The question was at which biaxial strain in the (001) plane the band gap of Y3Si6N11 (P4bm) reaches 3.015 eV, to within 0.001 eV. I've tried to answer it with PBEsol calculations in VASP 6.6.1. We can run at -1.5, 0, +1.5 and +3 %, but not at anything in between or beyond those.

A first calculation at 0 % came out at 3.012 eV. Too low, then, though from one point there's no telling which way to go. I therefore did a second run at +3 %, which came out at 2.867 eV. Since the last step took the value further from the target, I switched to -1.5 %, on the other side, which gave 3.015 eV. That falls within the tolerance, so no further runs were needed.